This section searches 11 crystals of space group Cmcm for a volume per atom of 11.155 Å³ ± 0.800 Å³. Calculations use r2SCAN in VASP 6.6.1, one candidate at a time. The following table lists the known mean atomic mass of each candidate.

```
candidate  mean atomic mass (u)
ZrAl2O5                      28
Ti2Nb                        63
CsAgO                        86
Nb3Ru                        95
SrPtS2O                      73
BiPSe4                       93
SrHfO3                       63
CsLuCdS3                     86
NaSbO3                       39
TlPbI3                      158
NiHO2                        23
```

Among crystals of space group Cmcm, a higher mean atomic mass has mostly gone with a larger volume per atom in earlier results, and the search uses this. Candidate 1: SrHfO3, result 13.590 Å³. Too high. Next candidate with a lower mean atomic mass: NaSbO3 (39 u), result 11.403 Å³. This is the crystal being searched for, and the search ends.